**What pressure brings LiAlO2 (R-3m) to the wanted lattice parameter a**

The task is to find the pressure at which LiAlO2 (R-3m) has a lattice parameter a of 2.8209 Å, to within 0.0020 Å. The lattice parameter a is calculated with PBE in CP2K. We are restricted to runs at 0, 1.5, 3 and 4.5 GPa.

The search begins with a run at 0 GPa, which gives 2.8239 Å. It is known that pressure usually shortens the lattice parameters. Since the value so far is too high, this points the search toward 1.5 GPa, and that setting gives 2.8159 Å. No setting meets the target. The target of 2.8209 Å falls between the results for 0 GPa and 1.5 GPa, two neighbouring settings, yet both miss it by more than the tolerance. The nearest result comes from 0 GPa, at 2.8239 Å, and a straight line between the two gives roughly 0.6 GPa.